## Crystals that contain tungsten screened for a wanted density of states near the Fermi level

The aim was to find, among 13 crystals that contain tungsten, a crystal with a density of states near the Fermi level of 1.021 states/eV per atom within 0.020 states/eV per atom. Calculations used LAK in VASP, one candidate after another. We took the structures from earlier relaxations with PBE.

For each candidate, the table gives the known mean atomic mass.

| candidate | mean atomic mass (u) |
|---|---|
| Nb2WMo2 (I4/mmm) | 112.31 |
| KCuWN2 (P-4m2) | 62.90 |
| WMoN2 (P-3m1) | 76.95 |
| Zr2HfWSi4 (Pm) | 82.14 |
| WAs2 (I4/mmm) | 111.23 |
| Co3Ru3WMo (P-6m2) | 94.97 |
| TaW2Si6 (Fmmm) | 79.68 |
| AlWN2 (Imm2) | 59.71 |
| TaRu2W (Pmmm) | 141.73 |
| WMoN2 (P6_3/mmc) | 76.95 |
| CoAgW2 (Pmmm) | 133.62 |
| WSiGe (I4mm) | 94.85 |
| WN (P6_3/mmc) | 98.92 |

For crystals that contain tungsten, earlier results show that the density of states near the Fermi level is mostly higher where the mean atomic mass is higher. The search made use of this.

The first candidate is Co3Ru3WMo. Its density of states near the Fermi level is 0.616 states/eV per atom.

The result falls short of the target. CoAgW2, with its higher mean atomic mass of 133.62 u, gives 0.628 states/eV per atom.

The value is too low. The next candidate, TaRu2W, has a higher mean atomic mass of 141.73 u and gives 1.019 states/eV per atom.

The target is met by TaRu2W, at 1.019 states/eV per atom.